For ZrHfGe2O8 (I-4), runs with MACE-MPA-0 in MACE 0.3.16 were used to locate the biaxial strain in the (100) plane that gives a mean nearest-neighbour distance of 1.8556 Å ± 0.0004 Å. Calculations are available only at the following settings: 0, +1, +2 and +3 %.

A first calculation at +3 % gives 1.8641 Å. As stretching a crystal usually moves its atoms apart, and the value obtained so far was too high, the search continued with +2 %. The result was 1.8615 Å. A linear estimate from the last two results places the target near -0.3 %. The closest setting, 0 %, gives 1.8557 Å. This is within the tolerance, and the search ends here.